### Finding the share of Ga replaced by Al that gives LuGa3O6 (Cm) the wanted band gap

To find the share of Ga replaced by Al that gives LuGa3O6 (Cm) a band gap of 3.98 eV (within 0.09 eV), I ran GPAW 26.7.0 with HSE06@PBE at several settings. All crystal structures come from an earlier relaxation with PBE. Keep in mind that the settings are limited to 0, 33.3, 66.7 and 100 %.

I began with a run at 33.3 %. It came out at 4.64 eV.

The value was too high. With one point I didn't know the direction, so I tried 66.7 %. That gave 5.04 eV.

The value moved away from the target, so I turned around. A run at 0 % gave 4.02 eV.

This lies within the tolerance of the target. The search took three runs.